# Searching films that contain lanthanum for a given density of states near the Fermi level

Among 10 films that contain lanthanum, one with a density of states near the Fermi level of 0.717 states/eV per atom, within 0.040 states/eV per atom, is wanted. Calculations with PBE in VASP 6.6.1 treat one candidate at a time. Previous calculations supply the mean nearest-neighbour distance for all candidates. They are listed below.

```
candidate,crystal structure,film,mean nearest-neighbour distance (Å)
La2CdSi(010),Amm2,9.1 Å,2.908
La3In(111),–,"9 Å, In at the surface",3.443
LaPtGe(110),I4_1md,6.1 Å,2.645
LaPt2SiGe(100),P4/nmm,8.7 Å,2.597
LaHg(110),CsCl type,8.3 Å,3.315
La9Al2In(111),–,"9 Å, Al at the surface",3.383
LaY2(0001),–,"9 Å, Y at the surface",3.547
La2InNi2(101),P4/mbm,6.9 Å,2.685
La2ZnAu(110),P4/mmm,5.4 Å,3.049
LaAlGe(110),I4_1md,7.7 Å,2.716
```

Earlier work on films that contain lanthanum shows a common tendency. Those with the larger mean nearest-neighbour distance mostly also have the higher density of states near the Fermi level. The next candidate is chosen with this in mind.

For La9Al2In(111), the first candidate, the calculation yields 1.365 states/eV per atom. Since the value is too high, the next candidate should have a smaller mean nearest-neighbour distance. For La2CdSi(010) (2.908 Å), the result is 1.186 states/eV per atom. The next candidate, LaPtGe(110), has a smaller mean nearest-neighbour distance of 2.645 Å, since the last result was too high. It gives 0.713 states/eV per atom. This value is close enough to the target of 0.717 states/eV per atom. The search among the crystals ends here.